Picking from films that contain nitrogen the crystal closest to a target minimum direct gap

We look among 13 films that contain nitrogen for one whose minimum direct gap is 0.9 eV, to within 0.1 eV. Each candidate is calculated separately with LDA in CP2K.

The table lists the mean nearest-neighbour distance of every candidate, taken from earlier calculations.

```json
[
  {"candidate": "Sc2Al3N5(001)", "crystal structure": "–", "film": "10 Å, Sc at the surface", "mean nearest-neighbour distance (Å)": 2.00},
  {"candidate": "InN(110)", "crystal structure": "zinc blende", "film": "7.1 Å", "mean nearest-neighbour distance (Å)": 2.09},
  {"candidate": "ScInN2(001)", "crystal structure": "I4_1/amd", "film": "9.1 Å", "mean nearest-neighbour distance (Å)": 2.19},
  {"candidate": "RbAsC2N2(100)", "crystal structure": "–", "film": "9 Å, As at the surface", "mean nearest-neighbour distance (Å)": 1.57},
  {"candidate": "Al2GaN3(010)", "crystal structure": "–", "film": "14 Å, Al at the surface", "mean nearest-neighbour distance (Å)": 1.86},
  {"candidate": "GaInSbN(11-20)", "crystal structure": "R3m", "film": "3.9 Å", "mean nearest-neighbour distance (Å)": 2.08},
  {"candidate": "AlB2N3(010)", "crystal structure": "Cm", "film": "5.3 Å", "mean nearest-neighbour distance (Å)": 1.51},
  {"candidate": "Si15P2N18(0001)", "crystal structure": "–", "film": "7 Å, P at the surface", "mean nearest-neighbour distance (Å)": 1.70},
  {"candidate": "Ca2IN(11-20)", "crystal structure": "R-3m", "film": "5.6 Å", "mean nearest-neighbour distance (Å)": 2.50},
  {"candidate": "AlGa2N3(010)", "crystal structure": "Immm", "film": "4.2 Å", "mean nearest-neighbour distance (Å)": 2.03},
  {"candidate": "Si15Sb2N18(0001)", "crystal structure": "–", "film": "7 Å, Sb at the surface", "mean nearest-neighbour distance (Å)": 1.79},
  {"candidate": "Si3N4(0001)", "crystal structure": "–", "film": "7 Å, N at the surface", "mean nearest-neighbour distance (Å)": 1.67},
  {"candidate": "AlN(001)", "crystal structure": "–", "film": "10 Å, Al at the surface", "mean nearest-neighbour distance (Å)": 1.98}
]
```

Earlier results for films that contain nitrogen show that those with a larger mean nearest-neighbour distance mostly have a smaller minimum direct gap. That guides the choice here. We start with AlN(001), which gives 3.6 eV. Above target. Next is Ca2IN(11-20), with a larger mean nearest-neighbour distance of 2.50 Å. Result: 0.7 eV. The result is below the target, so we move to a smaller mean nearest-neighbour distance. ScInN2(001) has 2.19 Å and gives 0.8 eV. This is the crystal that was sought, with a value matching 0.9 eV.